This search looks among 10 crystals that contain fluorine for one whose refractive index equals 1.757, within 0.010. Candidates are calculated one after the other with r2SCAN+D4 in the unnamed code. For each candidate, the minimum direct gap is already known from previous calculations and is listed below.

\begin{tabular}{lr}
\hline
candidate & minimum direct gap (eV) \\
\hline
CaF2 (fluorite) & 8.328 \\
RbMgF3 (cubic perovskite) & 8.525 \\
CaF2 (Pnnm) & 7.623 \\
CdF2 (fluorite) & 4.322 \\
RbPF6 (R-3) & 8.664 \\
RbZnF3 (cubic perovskite) & 6.274 \\
RbAsF6 (R-3) & 6.687 \\
HgH4C3NF2 (P-1) & 2.797 \\
BaSrCu2S2F2 (P4mm) & 2.023 \\
RbCdF3 (cubic perovskite) & 5.662 \\
\hline
\end{tabular}

In earlier results for crystals that contain fluorine, the refractive index mostly falls as the minimum direct gap rises, so that a larger minimum direct gap goes with a lower refractive index. The candidates are chosen accordingly.

For the first candidate, RbPF6, the calculation gives 1.380. The result is below the target. The search therefore moves to a crystal with a smaller minimum direct gap, RbCdF3 (5.662 eV), which gives 1.518. Since the value is too low, a candidate with a smaller minimum direct gap is chosen next. This is HgH4C3NF2, whose minimum direct gap is 2.797 eV, and its result is 1.761. This crystal is the one that was looked for, so the search ends here.